Setting the density of MgCdS2 (Cm) through the share of S replaced by Te

Take MgCdS2 (Cm). We change its share of S replaced by Te until the density is 3.710 g/cm³, within 0.090 g/cm³. The calculations are PBEsol, done in the unnamed plane-wave code. The catch is that runs exist for 0, 25, 50, 75 and 100 % and for nothing in between.

Start with 75 %. The value comes out at 4.645 g/cm³. The value is above the target. We do not yet know the direction, so the next run is at 25 %. That gives 4.000 g/cm³. The last two runs define a straight line. That line reaches the target around 3 %. So we go to 0 %, which gives 3.536 g/cm³. Look at 0 % and 25 %, which sit next to each other. The target 3.710 g/cm³ falls between their results. But neither one is close enough. Of the two, 0 % comes closest, at 3.536 g/cm³. Drawing a line between them, we would hit the target near 9 %.